### Which pressure gives KHf2BiO6 (Pmm2) the required minimum direct gap

The task is to find the pressure at which the minimum direct gap of KHf2BiO6 (Pmm2) reaches 5.36 eV, within 0.02 eV. HSE06@PBE calculations in GPAW provide the answer. The crystal structures come from an earlier relaxation with PBEsol. We can run calculations only at 0, 2.5, 5, 7.5 and 10 GPa.

The first run, at 5 GPa, gives 5.18 eV. With the value too low and only one run done, we test 2.5 GPa to find the direction. It returns 5.08 eV.

A straight line through the last two runs reaches the target at about 9.5 GPa. The nearest available setting is 10 GPa, which gives 5.37 eV. This is close enough to 5.36 eV to meet the tolerance, so no further runs follow.

The table below gives the full sequence of runs, in the order in which we made them.

```
pressure (GPa)	minimum direct gap (eV)
5	5.18
2.5	5.08
10	5.37
```